The question was which of 10 crystals of space group Pa-3 came to a mean nearest-neighbour distance of 2.268 Å, within 0.007 Å. Candidates were calculated one after the other with rev-vdW-DF2 in VASP 6.6.1. The table gives the known mean atomic mass of every candidate.

\begin{tabular}{lr}
\hline
candidate & mean atomic mass (u) \\
\hline
CoTe2 & 104.71 \\
GeS2 & 45.58 \\
RuS2 & 55.06 \\
TiS2 & 37.33 \\
MoSe2 & 84.63 \\
WS2 & 82.65 \\
GeSe2 & 76.86 \\
TiTe2 & 101.02 \\
TaS2 & 81.69 \\
TiSe2 & 68.60 \\
\hline
\end{tabular}

Earlier results for crystals of space group Pa-3 showed that those with a higher mean atomic mass mostly had a larger mean nearest-neighbour distance. This guided the choice of candidates.

1. Started with CoTe2, which gave 2.587 Å.
2. The last result was above the target. Next was RuS2, chosen for its lower mean atomic mass of 55.06 u, and it gave 2.266 Å.

Its result lay within the tolerance, so this was the crystal looked for. The search ended after two runs.